The aim is to find, among 13 crystals of three elements, one with an entropy at 298 K of 28.46 J/(K·mol of atoms), within 1.00 J/(K·mol of atoms). Candidates are calculated one at a time with PET-OMAD-S in UPET 0.3.1.

For the candidates, earlier calculations provide the mean nearest-neighbour distance listed here.

| candidate | mean nearest-neighbour distance (Å) |
|---|---|
| AlCuSe2 (I-42d) | 2.3962 |
| BaWO4 (I4_1/a) | 1.9476 |
| CaMoS4 (I4_1/a) | 2.3083 |
| Ca3PbTe4 (Pm-3m) | 3.1699 |
| Mg3ScB8 (P6/mmm) | 2.0066 |
| ZrSnS4 (I-4) | 2.4070 |
| Al4Ni3Pt (Im-3m) | 2.5337 |
| ScTiRu2 (P4/mmm) | 2.6832 |
| AlHO2 (Pmn2_1) | 1.3605 |
| YAu2Sn (Heusler) | 2.9988 |
| Cd2TeS (P-4m2) | 2.6159 |
| Sc3InO (Pm-3m) | 2.3770 |
| Sr3CaSe4 (Pm-3m) | 3.0625 |

The choice is guided by earlier results for crystals of three elements: those with a larger mean nearest-neighbour distance mostly have a higher entropy at 298 K.

BaWO4 is the first candidate. Its entropy at 298 K is 26.36 J/(K·mol of atoms). Too low. Next comes Mg3ScB8, whose mean nearest-neighbour distance is larger at 2.0066 Å, and it gives 11.40 J/(K·mol of atoms). Mg3ScB8 moved the result away from the target. Mean nearest-neighbour distance is evidently not the only factor, and the search continues. ScTiRu2 follows, as its mean nearest-neighbour distance of 2.6832 Å is larger and the last result was too low. The result is 28.88 J/(K·mol of atoms). The search is complete, since this crystal's result is within the tolerance.